**Setting the band gap of MoS2 (P6_3/mmc) by biaxial strain in the (0001) plane**

This memo records a search for the biaxial strain in the (0001) plane at which MoS2 (P6_3/mmc) has a band gap of 0.797 eV, within 0.010 eV, using PBE+D3(BJ) in GPAW. Calculations can be carried out for -1.5, 0, +1.5 and +3 % only, and at no other setting.

A first calculation at 0 % returns 0.757 eV. Since the result falls short of the target and a single point gives no direction, a probe at +3 % follows. It returns 0.483 eV. The result moved away from the target, so the search reverses to -1.5 %, which gives 0.792 eV. This satisfies the tolerance, so no further runs are needed. Total: three runs.